At which biaxial strain in the (0001) plane does ZrSn3Se8 (P-3m1) reach a strain normal to the plane of 0.7 %, within 0.2 %? We determine this by rVV10 calculations with the unnamed plane-wave code. Keep in mind that calculations are possible at -1.5, -0.75, +0.75 and +1.5 % and at no other settings.

Run 1 is made at +0.75 %. Result: -0.7 %.

Known from physics: a crystal that is stretched in a plane usually gets thinner across it. With the current value too low, the search moves to -0.75 % and obtains 0.8 %.

Since this value is within the tolerance, we stop here, after two runs.